**A screen of crystals that contain manganese for a chosen maximum atomic spin moment**

The aim was to identify which of 11 crystals that contain manganese had a maximum atomic spin moment of 3.734 μB within 0.090 μB. Candidates were calculated one after the other with r2SCAN in the unnamed plane-wave code. Prior calculations supplied the volume per atom for the candidates, which is tabulated as follows.

| candidate | structure | volume per atom (Å³) |
|---|---|---|
| La4MnS6O | P6_3mc | 22.4 |
| Mn2FeP6C6 | P-31m | 16.7 |
| V2MnCdO7 | C2 | 13.2 |
| MnGaCo2 | Heusler | 11.4 |
| MnZn4Se5 | R3m | 23.3 |
| MnCo5Pd2 | I4/mmm | 12.5 |
| MnCoIrGe | F-43m | 13.0 |
| MnFe2Ni12Pt | R-3m | 11.2 |
| La2Mn2Se2O3 | I4/mmm | 18.0 |
| MnBe3 | Cu3Au type | 8.6 |
| Mn3PO7 | R3m | 11.6 |

For crystals that contain manganese, earlier results indicated that the maximum atomic spin moment was mostly larger when the volume per atom was larger. The choice of candidates followed this trend.

First, 3.522 μB was obtained for MnFe2Ni12Pt.

The value lay below the target, and the search moved to a larger volume per atom. The candidate MnCo5Pd2, with a volume per atom of 12.5 Å³, gave 3.782 μB.

This crystal was therefore identified as the one sought, and the search ended after two runs.